# Search over the biaxial strain in the (100) plane for a target mean nearest-neighbour distance in HfPtS4 (P2/m)

For HfPtS4 (P2/m), the biaxial strain in the (100) plane required for a mean nearest-neighbour distance of 2.4286 Å within 0.0006 Å is located by successive PBE+D3(BJ) runs in VASP. Calculations are available only at the following settings: -3.6, -2.4, -1.2 and 0 %.

The search starts at -1.2 %, giving 2.4367 Å.

The result so far is too high. Given that stretching a crystal usually moves its atoms apart, -3.6 % is chosen next and yields 2.4286 Å. This meets the target of 2.4286 Å within tolerance, and the search stops.